### Biaxial strain in the (001) plane required for a given Fermi velocity of Ti2SiC (Pmm2)

The aim is to find the biaxial strain in the (001) plane at which Ti2SiC (Pmm2) has a Fermi velocity of 2.28 ×10⁵ m/s, within 0.01 ×10⁵ m/s. The Fermi velocity is calculated with PBEsol in SIESTA. Only the settings 0, +0.8, +1.6 and +2.4 % are accessible to the calculations.

A first calculation at 0 % gives 2.36 ×10⁵ m/s.

The first run used the outermost setting and gave a value that is too high. Only settings on one side remain, so the next run uses +0.8 %. It gives 2.33 ×10⁵ m/s.

The last two runs define a straight line that meets the target at about +2.13 %. At +2.4 %, the nearest setting available, the result is 2.28 ×10⁵ m/s.

The value is within the tolerance. The search ends.